Which of the crystals of space group I4/mmm has the maximum zone-centre phonon frequency without LO shift we want

The task is to find, among 16 crystals of space group I4/mmm, one with a maximum zone-centre phonon frequency without LO shift of 1383 cm⁻¹, give or take 20 cm⁻¹. Candidates are calculated one by one with PBEsol in the unnamed plane-wave code. Earlier calculations already give the volume per atom of each candidate, as the table below shows.

| candidate | volume per atom (Å³) |
|---|---|
| Th2BiN2 | 22.57 |
| ThRu2Ge2 | 17.85 |
| CuAgSn | 17.47 |
| ThNi2Ge2 | 16.41 |
| ThMn2Si2 | 16.01 |
| TiH2 | 6.96 |
| V2W | 13.79 |
| Ta2NbC3 | 10.97 |
| VPb2O4 | 13.31 |
| Hf4TiN5 | 11.06 |
| KNi2Se2 | 19.20 |
| Fe2CoPt5 | 13.82 |
| Cu2PbS2 | 17.26 |
| Al2FeNi5 | 11.08 |
| AgRu3 | 14.04 |
| SrGe4 | 22.23 |

Among crystals of space group I4/mmm, a larger volume per atom has usually gone together with a lower maximum zone-centre phonon frequency without LO shift. That pattern steers the search.

The search opens with ThRu2Ge2, and the result is 290 cm⁻¹. To bring the value up, the next choice has a smaller volume per atom: TiH2, at 6.96 Å³, giving 1372 cm⁻¹. With that result, the search has found its crystal, after two runs.